**Searching crystals of space group P3m1 for a chosen Debye temperature**

The aim is to find, among 11 crystals of space group P3m1, one with a Debye temperature of 328.1 K, within 10.0 K. Candidates are calculated one after another with MACE-MPA-0 in MACE.

The known mean atomic masses of the candidates are listed below.

```
candidate,mean atomic mass (u)
GaIn2As2P,80
GaInBi2,151
TaSiN2,59
Ni2Ru5Si2Ge2,75
Al6As3P2N,39
Al2GaP2N,33
B2PN,17
Al3CoNiCu,44
Mg2Cd4Se3S3,69
NiCuPt,106
BeHg2SeS2,92
```

The search relies on a trend seen in earlier results for crystals of space group P3m1. Those with a higher mean atomic mass mostly have a lower Debye temperature. GaInBi2 is calculated first. The result is 130.7 K. The result is below the target. A crystal with a lower mean atomic mass is next, NiCuPt at 106 u, and it gives 329.1 K. With 329.1 K, NiCuPt meets the target. In total, two runs were made.